# Screening films with (10-10) faces for a chosen surface energy

Task: find which of 15 films with (10-10) faces had a surface energy of 2.30 J/m², within 0.10 J/m². The surface energy was calculated with PBEsol in Quantum ESPRESSO, one candidate at a time. Earlier calculations had given the mean nearest-neighbour distance for every candidate. These values are listed below.

```
candidate         crystal structure    film  mean nearest-neighbour distance (Å)
HfTaC2(10-10)                  R-3m   4.6 Å                               2.0824
AlCu(10-10)                    R-3m   6.3 Å                               2.4771
MgZnCdTe3(10-10)             P6_3mc  11.6 Å                               2.6897
ZrOs2(10-10)               P6_3/mmc   4.5 Å                               2.6257
MoN(10-10)                 P6_3/mmc   9.8 Å                               2.1093
LaInPt(10-10)                 P-62m  13.2 Å                               2.8742
CoCu(10-10)               NiAs type   8.5 Å                               2.4068
BeO(10-10)                 wurtzite  18.7 Å                               1.6160
VInC2(10-10)                 P6_3mc  11.8 Å                               1.9448
Mg2ZnO3(10-10)                P-3m1  10.4 Å                               1.9884
CaLiP(10-10)                  P-62m  12.0 Å                               2.6746
TaNbN2(10-10)                 P-3m1  10.0 Å                               2.1577
CaNi2Si(10-10)             P6_3/mmc  10.3 Å                               2.4274
CaHgSb(10-10)                 P-62m  13.8 Å                               3.0216
TiPdGe(10-10)                 P-62m  18.9 Å                               2.5377
```

For films with (10-10) faces, earlier results showed mean nearest-neighbour distance and surface energy moving in opposite directions: where the mean nearest-neighbour distance was larger, the surface energy was mostly lower. The candidates were chosen accordingly. First candidate: AlCu(10-10). Its surface energy came out as 1.14 J/m². Since the value was too low, the next candidate needed a smaller mean nearest-neighbour distance. HfTaC2(10-10), at 2.0824 Å, was run and gave 4.27 J/m². The last two results, joined by a straight line, placed the target near a mean nearest-neighbour distance of 2.3308 Å. The nearest candidate left, CoCu(10-10) at 2.4068 Å, was run next and gave 2.07 J/m². Below target, so the search went to TaNbN2(10-10), whose mean nearest-neighbour distance of 2.1577 Å is smaller. Result: 2.35 J/m². Its result lay within the tolerance, so this was the crystal looked for. The search ended after four runs.